Calculations with PBE in VASP were used to find at which thickness of a film with (11-20) faces the ionisation energy of AlGaSbAs (R3m) came to 4.837 eV, within 0.020 eV. Calculations could be carried out only at 4.2, 6.3, 8.4 and 10.6 Å.

A first calculation at 8.4 Å yielded 4.896 eV. The result was too high, and by itself it could not show the direction to take. A run at 6.3 Å followed and gave 4.929 eV. The last step had gone the wrong way, so the next run was made on the other side, at 10.6 Å. It gave 4.833 eV. The target of 4.837 eV was thereby met within the tolerance, and the search ended after three runs.

The runs described above are listed below in the order in which they were made.

\begin{tabular}{lr}
\hline
thickness (Å) & ionisation energy (eV) \\
\hline
8.4 & 4.896 \\
6.3 & 4.929 \\
10.6 & 4.833 \\
\hline
\end{tabular}